The aim is to find the biaxial strain in the (001) plane at which GaP (zinc blende) has a volume per atom of 20.03 Å³, within 0.02 Å³. Method: r2SCAN in VASP 6.6.1. Calculations can be done at -1, -0.5, 0, +0.5 and +1 % and at no other setting.

A run at 0 % yields 20.26 Å³. So far the result is too high. Because stretching a crystal usually gives it more volume, the search moves to −1 %, which gives 20.02 Å³.

Close enough to the target. Search finished after two runs. Interpolation puts the exact value of 20.03 Å³ at about −0.958 %.